The mean nearest-neighbour distance of MnCoP (Pnma) is to reach 2.244 Å within 0.001 Å. The biaxial strain in the (100) plane needed is found by calculations with PET-OMat-S in UPET 0.3.1. Of all settings, only -1.5, -1, -0.5 and 0 % can be used for runs.

First run at 0 % gives 2.250 Å.

The value so far is too high. Since stretching a crystal usually moves its atoms apart, the next setting is -1 %, which gives 2.237 Å.

A straight line through the last two runs reaches the target at about -0.46 %. The nearest available setting, -0.5 %, gives 2.244 Å.

That matches 2.244 Å within tolerance, and the search stops here, after three runs.